The density of Ga2SeS (P-6m2) is to reach 4.933 g/cm³, within 0.010 g/cm³, by choice of the biaxial strain in the (0001) plane. Runs use LDA in GPAW. Runs are possible only at the following settings: -3.6, -2.4, -1.2 and 0 %.

Starting at -1.2 % gives 4.767 g/cm³. The current value is too low. It is known that stretching a crystal usually lowers its density. The next setting is therefore -2.4 %, giving 4.852 g/cm³. Taking the last two runs as a straight line, the target falls at about -3.5 %. The closest setting available, -3.6 %, yields 4.939 g/cm³. This is within the tolerance. The search is complete after three runs.